## Worked example: which thickness of a film with (11-20) faces yields the wanted electron affinity for AlBN2 (P3m1)

Problem: at which thickness of a film with (11-20) faces does the electron affinity of AlBN2 (P3m1) reach 1.833 eV, within 0.030 eV? We answer this with calculations using PBE0@PBE in GPAW 26.7.0. Before these calculations, all structures had been relaxed with PBE. The calculations are limited to the settings 4.3, 5.7, 7.2 and 8.6 Å.

At 4.3 Å, the calculation gives 2.307 eV.

The first setting lies at the end of the range. Its value is too high. So the search continues on the one side that is left, with 5.7 Å. This gives 2.060 eV.

That step was in the right direction, but too short. The next run is at 8.6 Å. It yields 1.767 eV.

The target is enclosed by the runs at 5.7 Å and 8.6 Å. A run at 7.2 Å, inside this range, gives 1.830 eV.

The value matches the target within the tolerance. The search is complete after four runs.